Which of 16 crystals of space group R3m has a minimum optical phonon frequency of 152.58 cm⁻¹, within 5.00 cm⁻¹? To answer this, the minimum optical phonon frequency is calculated candidate by candidate at the PET-OMat-S level using UPET 0.3.1. For each candidate, the bulk modulus is already available from earlier calculations and is reported below.

```
candidate,bulk modulus (GPa)
Al2Ga3P4N,83
LiSnTeSe,33
Si8GeC,90
AlGa4P5,76
Nb3Co7W3,225
Zn5TeSeS3,58
Si4Ge5Sn,64
Al2PN,110
LaFeAs2O6,68
Al2Ga2InAs5,59
NbSiC2,184
Al5NiRu,112
MgZn3CdTe5,39
ZnBe3Se2S2,74
YGaIn3N5,120
MnCo2Pd2,145
```

Among crystals of space group R3m, previous calculations show that a higher bulk modulus generally accompanies a higher minimum optical phonon frequency. The selection is informed by this correlation.

The first candidate, ZnBe3Se2S2, gives a minimum optical phonon frequency of 67.07 cm⁻¹. The result is below the target, so NbSiC2, with a higher bulk modulus of 184 GPa, is calculated next and gives 150.14 cm⁻¹. This crystal therefore meets the criterion of 152.58 cm⁻¹, and the search concludes after two runs.